I wanted to know at which pressure the lattice parameter a of Al2CoNi (P4/mmm) would come to 2.807 Å, within 0.001 Å. This was worked out with rSCAN calculations in VASP. Because runs were possible at 0, 1.5, 3, 4.5 and 6 GPa only, the search was restricted to this set of settings.

The search began at 0 GPa, with a result of 2.816 Å. At this point the value was too high. From physics, pressure usually shortens the lattice parameters. Following this, 3 GPa was run next and gave 2.800 Å.

A straight line through the last two runs reached the target at about 1.7 GPa. The nearest available setting was 1.5 GPa, which gave 2.807 Å. This was within the tolerance of the target, so the search ended.